**Strain normal to the plane of HfTi3O8 (Cmmm) as a function of biaxial strain in the (100) plane**

This section determines, by r2SCAN calculations in VASP 6.6.1, the biaxial strain in the (100) plane for which the strain normal to the plane of HfTi3O8 (Cmmm) is 1.19 %, within 0.10 %. No settings other than -3, -1.5, +1.5 and +3 % are accessible to calculation.

The search begins at -1.5 %, where the result is 0.59 %. At this stage the result was too low. It is known that a crystal that is stretched in a plane usually gets thinner across it. Accordingly, the search moved to -3 %, where the calculated value was 1.21 %.

This result lies within the tolerance, and the search ended. Interpolation between the runs places exactly 1.19 % at about -2.95 %.